For AlGaCu2O4 (P-3m1), the aim is to find the biaxial strain in the (0001) plane at which the minimum direct gap comes to 2.149 eV within 0.005 eV. Calculations with PBEsol, carried out in VASP, settle the matter. At our disposal are runs at the settings -0.8, 0, +0.8 and +1.6 % and at no others, and it is within this set that the answer has to be found.

Starting at 0 %, one obtains 2.115 eV.

As the result is too low and one run is not enough to tell the direction, we try +0.8 % next, which gives 2.078 eV.

On a linear estimate based on the last two runs the target lies at roughly -0.74 %. Of the settings available, -0.8 % comes closest, and there the result is 2.147 eV.

With this value inside the tolerance, the search comes to an end.